At which thickness of a film with (010) faces does the electron affinity of PbO2 (Pbcn) come to 7.15 eV? The tolerance is 0.01 eV. To answer this, I ran r2SCAN+rVV10 calculations in the unnamed code. The calculations can only be done at 5.9, 8.9, 11.9 and 14.8 Å.

A first run is made at 5.9 Å. It gives 6.95 eV. The first result, taken at the outermost setting, was under the target. The search can only move one way from there, so 8.9 Å followed, giving 7.06 eV.

The result is closer to the target, but not close enough. I continued in the same direction to 11.9 Å. There the result is 7.15 eV. This result is within the tolerance of the target. The search ends here.

The following table gives each run in the order of calculation.

\begin{tabular}{lr}
\hline
thickness (Å) & electron affinity (eV) \\
\hline
5.9 & 6.95 \\
8.9 & 7.06 \\
11.9 & 7.15 \\
\hline
\end{tabular}